# The shear modulus of crystals that contain nitrogen: a targeted search

Which of 11 crystals that contain nitrogen has a shear modulus of 94 GPa, within 4 GPa? The candidates are calculated one by one with r2SCAN in the unnamed plane-wave code.

For each candidate, the volume per atom has been obtained in earlier calculations. These values are as follows.

```
candidate          volume per atom (Å³)
ZrCdN2 (P3m1)                    13.896
MgSn3C4N8 (R-3m)                 14.707
Al4PN3 (P-43m)                   12.599
Sc3AlN4 (P-43m)                  13.381
Ga3InN4 (P-43m)                  12.349
Mn2FeC6N6 (P-31m)                13.315
Nb2VCN2 (P-6m2)                  10.325
Hf3Sn3N8 (P-6)                   16.785
ScAlGa2N4 (P-42m)                11.864
ScIn3N4 (Pm-3m)                  12.345
TiMoN (I4_1md)                   11.967
```

Earlier results for crystals that contain nitrogen show that those with a larger volume per atom mostly have a lower shear modulus. This guides the choice of candidates.

1. The search begins with Hf3Sn3N8, which gives 24 GPa.
2. This is too low, so a crystal with a smaller volume per atom is taken next: MgSn3C4N8, whose volume per atom is 14.707 Å³. It gives 24 GPa.
3. The result lies below the target. Moving to a smaller volume per atom, the next candidate is ScIn3N4, at 12.345 Å³, and it gives 115 GPa.
4. A straight line through the last two results puts the target at a volume per atom of about 12.890 Å³. Of the remaining candidates, Al4PN3 comes nearest (12.599 Å³), and it gives 96 GPa.

The result matches the target of 94 GPa, so this is the crystal that was looked for.